**Screening crystals of four elements by minimum direct gap**

We look for a minimum direct gap of 2.6 eV, within 0.1 eV, among 8 crystals of four elements. One crystal is calculated at a time. The method is PW91, and the program is GPAW.

The table below lists the mean nearest-neighbour distance of each candidate. These values come from earlier calculations.

| candidate | mean nearest-neighbour distance (Å) |
|---|---|
| AlGaSbP (Pmm2) | 2.49 |
| HfTiPb2O6 (Amm2) | 2.03 |
| HfTiGe2O6 (Amm2) | 1.92 |
| Sr2InAgO4 (P4/mmm) | 2.21 |
| ZnHgSiS4 (I-4) | 2.24 |
| Ca2InAgO4 (P4/mmm) | 2.17 |
| HfTl2As2S6 (P-3) | 2.49 |
| AlInAsP (Pmm2) | 2.47 |

Candidates are chosen with one trend in mind. In earlier results for crystals of four elements, those with a larger mean nearest-neighbour distance mostly show a smaller minimum direct gap.

Candidate one is Ca2InAgO4. Its calculated minimum direct gap is 1.8 eV. The value is too low. The next crystal, HfTiGe2O6, has a smaller mean nearest-neighbour distance of 1.92 Å. The result is 2.6 eV. This crystal is the one that was searched for.